### Choosing the pressure that gives BeCdNCl (P3m1) a wanted lattice parameter c

At which pressure does the lattice parameter c of BeCdNCl (P3m1) come to 5.646 Å, within 0.030 Å? This is answered with calculations in UPET 0.3.1, using PET-OMAD-S. The available settings are limited to 0, 5, 10 and 20 GPa.

The search starts at 5 GPa. The result is 5.904 Å. The last value was too high. It is known that pressure usually shortens the lattice parameters. We therefore try 20 GPa. With this setting the result is 5.665 Å. The result lies within the tolerance. The search took two runs in total.